Objective: the strain along [001] under uniaxial stress at which Al2SiO5 (Pnnm) has a volume per atom of 10.988 Å³, to within 0.008 Å³. Method: MACE-MPA-0+D3(BJ) as implemented in MACE 0.3.16. Calculations are available only at the following settings: 0, +1.5, +3 and +4.5 %.

An initial run at 0 % gives 10.870 Å³. It is known that stretching a crystal usually gives it more volume. As the value so far is too low, the search moves to +1.5 %, which gives 10.931 Å³. From a straight line through the last two runs, the target lies at about +2.9 %. The run at +3 %, the closest available setting, gives 10.988 Å³. This meets the target of 10.988 Å³ within tolerance, and the search stops.